Task: find the strain along [100] under uniaxial stress at which the transverse strain of SiGeO4 (Cmmm) reaches -0.358 %, within 0.040 %. Each trial is a rigid-ion Morse calculation in LAMMPS. You may choose from -1.5, -0.75, +0.75 and +1.5 %, and no other settings are possible.

Starting at +0.75 %, the result is -0.189 %. So far the result is too high, and it is known that a crystal that is stretched in one direction usually shrinks across it. The search therefore continues with +1.5 % and obtains -0.371 %. This result lies within the tolerance, and the search ends here. Between the runs, an interpolation puts the exact value of -0.358 % at about +1.446 %.